To find where the volume per atom of Si3Ge4Sn3 (Cm) comes to 25.76 Å³, within 0.06 Å³, we vary the biaxial strain in the (100) plane and calculate each setting with PET-MAD-S 1.6 in UPET. Only the settings -1.6, -0.8, 0, +0.8 and +1.6 % are available for calculation.

The search opens at 0 % with a result of 25.47 Å³.

The current value is too low. It is known that stretching a crystal usually gives it more volume, so the search shifts to +0.8 % and finds 25.77 Å³.

This one is within the tolerance, and the search finishes.

To reach precisely 25.76 Å³, interpolation between the runs suggests a setting of about +0.773 %.